Selecting from crystals of space group P3m1 by elastic constant C11

We seek, among 14 crystals of space group P3m1, a crystal with an elastic constant C11 of 118.43 GPa. A deviation of 20.00 GPa is accepted. Each candidate is calculated separately with PET-MAD-S 1.6, using UPET 0.3.1. Earlier calculations give the volume per atom for every candidate. The following table lists them.

| candidate | volume per atom (Å³) |
|---|---|
| ZnHgSeS | 24.3 |
| Nb4P3C | 14.9 |
| AlIn2As2N | 21.8 |
| K2Ge2SbP | 28.6 |
| AlGa5P2N4 | 13.8 |
| Mg2Hg4Se3S3 | 26.8 |
| ZnCdHgSe3 | 27.0 |
| Cd4Hg2Te3Se3 | 32.2 |
| HfW2MoN4 | 10.4 |
| TaMo2CN2 | 10.5 |
| TaNbMoP3 | 15.3 |
| SiGe11 | 22.7 |
| CaCd2SbP | 25.5 |
| Zn3HgTe2S2 | 25.6 |

For crystals of space group P3m1, earlier results indicate that the volume per atom and the elastic constant C11 tend to move in opposite directions. This informs which candidate to try. The search starts with Nb4P3C, which gives 280.65 GPa. The result lies above the target. We therefore turn to a crystal with a larger volume per atom: AlIn2As2N, at 21.8 Å³. Its value is 123.42 GPa. With this result the target is met. The search ends here.